Goal: a minimum direct gap of 2.991 eV for Al4GaP5 (Imm2), within 0.004 eV, by choosing the strain along [010] under uniaxial stress. Method: PBE0@PBE, run in GPAW 26.7.0. The geometries come from an earlier relaxation with r2SCAN. Only the settings -1, -0.5, 0, +0.5 and +1 % are open to us.

The search starts at 0 %, which gives 2.970 eV.

The value lies below the target. One point does not fix the direction. So we try +0.5 % next, which gives 2.946 eV.

Draw a straight line through the last two results. It meets the target near −0.44 %. We run the nearest setting, −0.5 %, and get 2.989 eV.

The result is close enough to 2.991 eV. The search is complete after three runs.

For reference, the next table gathers all of these runs in the order in which they were done.

```
strain (%)	minimum direct gap (eV)
0	2.970
0.5	2.946
-0.5	2.989
```